Search over biaxial strain in the (010) plane for a target density of states near the Fermi level in CoNiSiGe (Pmm2)

This section follows a search for the biaxial strain in the (010) plane that brings the density of states near the Fermi level of CoNiSiGe (Pmm2) to 0.52 states/eV per atom, with a tolerance of 0.01 states/eV per atom, based on PBEsol runs in VASP. Runs are available at -2.4, -1.2, 0, +1.2 and +2.4 % and at no other settings, which means the setting in question can only be one of these.

Starting at 0 %, the calculation gives 0.54 states/eV per atom.

As the result is too high and the direction of change is not yet known, the next run is placed at +2.4 %, which yields 0.59 states/eV per atom.

A straight line through the last two runs reaches the target at about -1.0 %, so the nearest available setting, -1.2 %, is taken next and gives 0.52 states/eV per atom.

That is close enough to 0.52 states/eV per atom to fall within the tolerance, and no further runs were needed.

The following table gathers these runs, ordered as they were performed.

| strain (%) | DOS within 0.2 eV of the Fermi level (states/eV per atom) |
|---|---|
| 0 | 0.54 |
| 2.4 | 0.59 |
| -1.2 | 0.52 |